## Adjusting biaxial strain in the (001) plane to reach a set volume per atom for W7Mo (C2/m)

Aim: find the biaxial strain in the (001) plane at which W7Mo (C2/m) has a volume per atom of 16.059 Å³, within 0.010 Å³. Calculations with EAM in LAMMPS. Runs can be set up at 0, +0.5, +1 and +1.5 %. Intermediate settings are not possible.

Starting at +0.5 %, the result is 15.957 Å³. The value is too low. Stretching a crystal usually gives it more volume, so the search moves to +1.5 %, which gives 16.156 Å³. Straight-line estimate: +1.01 %. Next run at the nearest available setting, +1 %. Result 16.056 Å³. That meets the target 16.059 Å³ within tolerance. Search stopped after three runs.

Runs, in chronological order:

```
strain (%)	volume per atom (Å³)
0.5	15.957
1.5	16.156
1	16.056
```